We used VASP 6.6.1 with r2SCAN to work out which pressure gave CsOs2O6 (Fd-3m) a density of 7.809 g/cm³, allowing 0.030 g/cm³ either way. Only the settings 0, 3, 6, 9 and 12 GPa are admissible for the calculations.

At 0 GPa, the starting point, the calculation gave 7.650 g/cm³. At this point the value was too low. We knew that pressure raises the density, so we moved to 3 GPa, which gave 7.802 g/cm³. This result was close enough to the target of 7.809 g/cm³, and the search ended after two runs.